Finding the pressure that gives PbTe (rock salt) a chosen volume per atom

Let's find the pressure at which the volume per atom of PbTe (rock salt) hits 33.067 Å³, within 0.050 Å³. We use VASP 6.6.1 with PBEsol for each run. The settings we can run are 0, 0.5, 1 and 1.5 GPa, and those are the only ones available to us.

Starting at 0 GPa, we get 33.434 Å³. The result is too high. It helps to recall that pressure lowers the volume per atom. Following that, we try 0.5 GPa, which gives 33.072 Å³. That falls within the tolerance, so we are done.